**How the biaxial strain in the (001) plane changes the density of Ir (fcc)**

Which biaxial strain in the (001) plane gives Ir (fcc) a density of 21.811 g/cm³? We accept any result within 0.080 g/cm³. To find out, we run optB86b-vdW calculations in VASP. Only the following settings can be chosen for a run: -3, -1.5, 0, +1.5 and +3 %.

At 0 %, the first calculation yields 22.193 g/cm³.

The current value is too high. Here the physics helps, since stretching a crystal usually lowers its density. The next setting is therefore +1.5 %. It gives 21.797 g/cm³.

The result is close enough to the target of 21.811 g/cm³. We can stop the search now.